Which of 14 crystals of space group P4/nmm has an effective electron mass of 0.375 mₑ, within 0.020 mₑ? We calculate the effective electron mass for one candidate at a time, with GLLB-SC in GPAW. The geometries are those relaxed with PBEsol, not with the method used for the values. Earlier calculations give the minimum direct gap of each candidate. The table lists them.

| candidate | minimum direct gap (eV) |
|---|---|
| SrIF | 7.230 |
| PbIF | 3.529 |
| RbLiS | 6.147 |
| SrCdSbF | 1.141 |
| PbClF | 5.943 |
| BaBrF | 8.313 |
| SrCdBiF | 0.981 |
| SrClF | 9.967 |
| BaCuSF | 3.144 |
| SrCdF4 | 7.393 |
| BaIF | 6.476 |
| KLiS | 6.487 |
| BaClF | 9.389 |
| SrMgF4 | 11.490 |

We draw on earlier results for crystals of space group P4/nmm. In these, a larger minimum direct gap mostly means a larger effective electron mass. That steers the choice. First we calculate SrIF. We get 0.468 mₑ. We need a lower value, so we move to a smaller minimum direct gap. PbClF has 5.943 eV and gives 0.475 mₑ. The rule of thumb fails for PbClF. Its value moves the wrong way. The minimum direct gap explains only part of the trend. The search continues. We need a lower value, so we move to a smaller minimum direct gap. PbIF has 3.529 eV and gives 0.394 mₑ. This is within the tolerance of the target, and the search stops after three runs.